We look for the pressure that gives Ga3AlAs4 (P-43m) a minimum direct gap of 1.74 eV, within 0.02 eV, using r2SCAN calculations in GPAW. The available runs cover 0, 2, 4 and 6 GPa and nothing in between.

We start at 0 GPa and obtain 1.30 eV. With the first run at an extreme setting already falling short, the search can move in one direction only. It continues with 2 GPa and obtains 1.49 eV. A linear estimate from the last two results points to about 4.6 GPa. We run the nearest available setting, 4 GPa, and get 1.67 eV. Since the last step helped but fell short, the next run is at 6 GPa, further in the same direction. It returns 1.73 eV. This result falls inside the tolerance, and the search stops here.